## Using the strain along [100] under uniaxial stress to bring the volume per atom of MnS (Cmc2_1) to a chosen value

The question was at which strain along [100] under uniaxial stress the volume per atom of MnS (Cmc2_1) would reach 20.613 Å³, within 0.010 Å³, and we answered it with PBE calculations in VASP 6.6.1. Only the settings -2.25, -1.5, -0.75 and 0 % are admissible for the calculations.

The first run, at -2.25 %, gave 20.534 Å³. Since stretching a crystal usually gives it more volume, and our value was too low, we went to -0.75 % next. It came out at 20.650 Å³. Going by a straight line through the two latest results, the target sat at roughly -1.23 %. The closest setting on offer was -1.5 %, which came out at 20.591 Å³. In the end no setting worked. The target of 20.613 Å³ lay between the results for -1.5 % and -0.75 %, which were neighbours, but neither result fell within the tolerance. The closer one was -1.5 %, with 20.591 Å³. A straight line between the two results reached the target at about -1.22 %.